Using VASP 6.6.1 at the PBE+D3(BJ) level, we searched for the biaxial strain in the (0001) plane giving InTe (P6_3/mmc) a volume per atom of 35.225 Å³, within 0.100 Å³. Calculations can only be run at the following settings: -3.6, -2.4, -1.2 and 0 %.

At −1.2 % the result is 34.846 Å³.

The value so far is too low. Since stretching a crystal usually gives it more volume, the next run uses 0 %, which gives 35.444 Å³. 35.225 Å³ falls between the results for −1.2 % and 0 %, two adjacent settings, but neither result is within the tolerance, so no setting qualifies. The best is 0 %, with 35.444 Å³. A straight line between them meets the target at roughly −0.4 %.